I tried to determine the biaxial strain in the (0001) plane at which PdPt3Se8 (R-3) reaches a volume per atom of 20.058 Å³, allowing a deviation of 0.020 Å³. All runs were done with r2SCAN in the unnamed plane-wave code. Only 0, +0.8, +1.6 and +2.4 % could be used as settings in my runs.

My first run, at +0.8 %, gave 19.926 Å³.

The value so far was too low. Since stretching a crystal usually gives it more volume, I moved to +1.6 %, which gave 20.058 Å³. Because this result is within the tolerance of the target, I did not need any further runs.